The aim here is to find the pressure at which AlGaAu6F12 (R-3m) has a mean nearest-neighbour distance of 2.010 Å, give or take 0.004 Å. Each run uses PBEsol in VASP. For this, the options are 0, 5, 10 and 20 GPa, with nothing outside that list.

Run one is at 20 GPa and comes out at 1.960 Å.

So far the result is too low, and pressure usually brings the atoms closer together. That points to 10 GPa, and the run there gives 1.991 Å.

The last two runs, joined by a straight line, suggest about 3.9 GPa. At 5 GPa, the nearest setting on offer, the result is 2.010 Å.

This is close enough to 2.010 Å, and the search ends.